Among 15 crystals of four elements, one with a mean nearest-neighbour distance of 2.696 Å, within 0.030 Å, is sought. Calculations use rSCAN in VASP, for one candidate at a time.

Each candidate is listed below with its known mean atomic mass.

<table>
<tr><th>candidate</th><th>structure</th><th>mean atomic mass (u)</th></tr>
<tr><td>Al3InSbP3</td><td>Pmm2</td><td>51.3</td></tr>
<tr><td>Zr2GeSnO8</td><td>Cmm2</td><td>41.8</td></tr>
<tr><td>Zr2Hf2NbN5</td><td>R-3m</td><td>70.2</td></tr>
<tr><td>Ba2ScCu3O7</td><td>Pmmm</td><td>47.9</td></tr>
<tr><td>ScAlInN3</td><td>P3m1</td><td>38.1</td></tr>
<tr><td>Pd3Pt3Si2Ge</td><td>Amm2</td><td>114.8</td></tr>
<tr><td>NbW2Si5Ge</td><td>I4mm</td><td>74.8</td></tr>
<tr><td>W2MoSi5Ge</td><td>I4mm</td><td>75.2</td></tr>
<tr><td>GeSnPb3C3</td><td>Pmm2</td><td>106.1</td></tr>
<tr><td>NbVAg2O6</td><td>Fm-3m</td><td>45.6</td></tr>
<tr><td>HgSiPN</td><td>P3m1</td><td>68.4</td></tr>
<tr><td>NaLi2LaBi2</td><td>P-3m1</td><td>99.0</td></tr>
<tr><td>AlGaInSb3</td><td>P3m1</td><td>96.1</td></tr>
<tr><td>BaHf2PbO6</td><td>Amm2</td><td>79.8</td></tr>
<tr><td>TiSi2GeO8</td><td>P3m1</td><td>25.4</td></tr>
</table>

Earlier results for crystals of four elements show that those with a higher mean atomic mass mostly have a larger mean nearest-neighbour distance. This guides the choice of candidate.

First comes NaLi2LaBi2. Its result is 2.998 Å.

This is too high. So a crystal with a lower mean atomic mass is next: W2MoSi5Ge, with a mean atomic mass of 75.2 u. It gives 2.589 Å.

The last two results define a straight line. It meets the target at a mean atomic mass of about 81.4 u. BaHf2PbO6, at 79.8 u, is nearest among those left. It yields 2.165 Å.

BaHf2PbO6 does not follow the rule of thumb. Its result is further from the target. Other factors besides the mean atomic mass must matter. We go on. Since the result is too low, AlGaInSb3 comes next. Its mean atomic mass of 96.1 u is higher. The calculation gives 2.696 Å.

This is the crystal that was looked for. The search took four runs.